**Finding the share of Ti replaced by Ge that gives Ti2N2O (Cmc2_1) a target formation energy**

The task is to find the share of Ti replaced by Ge that gives Ti2N2O (Cmc2_1) a formation energy of -1.258 eV/atom, to within 0.060 eV/atom. The runs use PBEsol in Quantum ESPRESSO. Calculations are available only at the following settings: 0, 25, 50, 75 and 100 %.

A first calculation at 0 % yields -1.919 eV/atom. The opening run took the outermost setting and fell short of the target. This leaves a single direction open. Moving to 50 % gives -1.250 eV/atom. The search is complete, since the result now meets the target of -1.258 eV/atom within the tolerance. It used two runs. Exactly -1.258 eV/atom would follow at about 49.4 %, interpolated between the runs.